The question addressed was which of 10 crystals of space group I4mm attains a basal-plane Drude plasma energy of 6.6 eV, within 0.1 eV. The basal-plane Drude plasma energy was calculated successively for single candidates, using PBE with VASP.

The candidates are listed below together with their volume per atom, taken from earlier calculations.

```
candidate  volume per atom (Å³)
LaIrSi3                  18.279
WSiGe                    14.552
FeCoPd                   12.953
TaNbWC3                  10.992
ZrHf2C2N                 12.426
Hf2TiC2N                 11.576
LaRuSi3                  18.224
NiRuSi3                  12.677
HfNbCrN3                 10.712
HfTaWC3                  11.328
```

The selection is guided by earlier results for crystals of space group I4mm, in which a larger volume per atom mostly went with a lower basal-plane Drude plasma energy.

For ZrHf2C2N, calculated first, the result was 5.5 eV.

The value falls short of the target. Accordingly, TaNbWC3, whose volume per atom is smaller at 10.992 Å³, was calculated next and yielded 7.8 eV.

A linear estimate from the last two results indicated a volume per atom of about 11.740 Å³. The nearest remaining candidate, Hf2TiC2N (11.576 Å³), yielded 5.3 eV.

A linear estimate from the last two results placed the target at a volume per atom of about 11.272 Å³. The nearest candidate left was HfTaWC3 (11.328 Å³), which gave 6.6 eV.

This crystal meets the tolerance and is recorded as the result of the search, which required four runs.